The question for HfTi2NiSi4 (Pm) is at which biaxial strain in the (100) plane its volume per atom reaches 14.78 Å³, within 0.02 Å³. We answer it with PBEsol calculations in VASP 6.6.1. For this study, runs are limited to -0.75, 0, +0.75 and +1.5 %, with nothing in between.

At +0.75 %, the first result is 14.91 Å³.

So far the result is too high. We know that stretching a crystal usually gives it more volume, so that points to -0.75 % as the next setting. It gives 14.64 Å³.

The straight line through the two most recent runs hits the target around +0.03 %. At 0 %, the nearest available setting, we get 14.77 Å³.

Close enough to the target of 14.78 Å³, so we are done after three runs.